At which pressure does Cu3GeO4 (Cm) reach a volume per atom of 11.241 Å³, within 0.080 Å³? Runs with rev-vdW-DF2 in VASP answer this. Only 0, 3, 6 and 12 GPa are open for calculation.

First run at 3 GPa gives 10.629 Å³. Current result: too low. Because pressure lowers the volume per atom, 0 GPa is the setting to try next. The run gives 11.227 Å³. This result is close enough to 11.241 Å³, and the search ends.